I looked for the strain along [11-20] under uniaxial stress at which MoSeS (P-6m2) has a volume per atom of 19.178 Å³, within 0.020 Å³. The runs used rev-vdW-DF2 in VASP 6.6.1. We can only run it at 0, +1, +2 and +3 %.

The starting point was 0 %, which gave 19.110 Å³. The value so far is too low. We know that stretching a crystal usually gives it more volume. So I tried +2 % next. It gives 19.336 Å³.

Drawing a straight line through the last two points gives about +0.6 %. The closest I could run was +1 %, which gave 19.227 Å³. No setting hits the target. 0 % and +1 % sit next to each other, and 19.178 Å³ falls between their results. Neither is close enough. The best is +1 % at 19.227 Å³. Linear interpolation puts the target at about +0.6 %.